Finding the share of Si replaced by Sn that gives Ti3TaSi4 (Pmmm) a target lattice parameter c

The aim is to find the share of Si replaced by Sn at which Ti3TaSi4 (Pmmm) has a lattice parameter c of 7.591 Å (tolerance 0.008 Å). Calculations were run with r2SCAN in VASP 6.6.1. The available settings are limited to 0, 6.25, 12.5 and 25 %.

A first calculation at 12.5 % returns 7.611 Å. This is too high, and a single run does not show which direction to take, so a second run is made at 0 %. It gives 7.551 Å. From a linear estimate the target should lie at roughly 8.3 %. The run is made at 6.25 %, the closest available setting, and returns 7.591 Å. This meets the target within the tolerance, and the search finished after three runs.